Calculations with VASP at the r2SCAN level were used to find the biaxial strain in the (001) plane for which the mean nearest-neighbour distance of C (diamond) lies within 0.001 Å of 1.542 Å. Only a fixed set of settings could be run, namely -1.6, -0.8, 0, +0.8 and +1.6 %.

A first run at −1.6 % resulted in 1.528 Å.

It is known that stretching a crystal usually moves its atoms apart. Because the current value was too low, this pointed to −0.8 % as the next setting, and the run there gave 1.535 Å.

According to a linear estimate, the target lies at about 0.00 %. The run at 0 %, as close to this as the settings allow, gave 1.542 Å.

This is within the tolerance, so the search ended there after three runs.